The change in volume per atom of WMoP2I2 (P-6m2) was to be brought to −3.8 %, within 0.2 %, by choosing the pressure. Each run used PBE+D3(BJ) in GPAW 26.7.0. Runs were possible only at 1, 2, 3 and 4 GPa.

At 1 GPa, the first run gave −1.4 %. An initial value above the target, obtained at the limit of the range, left settings on only one side to try. Next was 3 GPa: −3.7 %. That met the target of −3.8 % within the tolerance, which closed the search.